Calculations with optB88-vdW in CP2K 2026.2 are used to identify which of 13 crystals that contain niobium has a formation energy of −0.5169 eV/atom, to within 0.0600 eV/atom. They are done one candidate at a time. The mean atomic mass is already known for each candidate and is listed below.

\begin{tabular}{lr}
\hline
candidate & mean atomic mass (u) \\
\hline
NbMo3Se3S5 (P3m1) & 64.8 \\
NbSiC2 (P-4m2) & 36.3 \\
NbRh (P4/mmm) & 97.9 \\
KNbCl6 (P2\_1) & 43.1 \\
TaNbTe2S2 (P3m1) & 98.9 \\
TaNbWMoSe8 (Pmm2) & 98.8 \\
NbWTe2Se2 (P3m1) & 115.0 \\
Nb3W4 (Cm) & 144.9 \\
Ta2NbN3 (P-6) & 82.8 \\
Ta5Nb (R-3m) & 166.3 \\
Nb2Pd3Se8 (Pbam) & 87.4 \\
Nb2W3 (I4/mmm) & 147.5 \\
Ta3Nb2 (I4/mmm) & 145.7 \\
\hline
\end{tabular}

The choice is guided by earlier results for crystals that contain niobium, which show that those with a higher mean atomic mass mostly have a higher formation energy. The calculation for Ta5Nb, the first candidate, yields 0.1374 eV/atom. The value is above the target, which points to a lower mean atomic mass. Accordingly, NbWTe2Se2 (mean atomic mass 115.0 u) is calculated and gives −0.4140 eV/atom. A straight line through the last two results puts the target at a mean atomic mass of about 105.4 u. Of the remaining candidates, TaNbTe2S2 comes nearest (98.9 u), and it gives −0.8072 eV/atom. The rule guiding the search and the values computed so far both point to a mean atomic mass from 98.9 u to 115.0 u. Every candidate not yet tried lies outside this interval. The search therefore ends after three runs, with NbWTe2Se2 closest at −0.4140 eV/atom.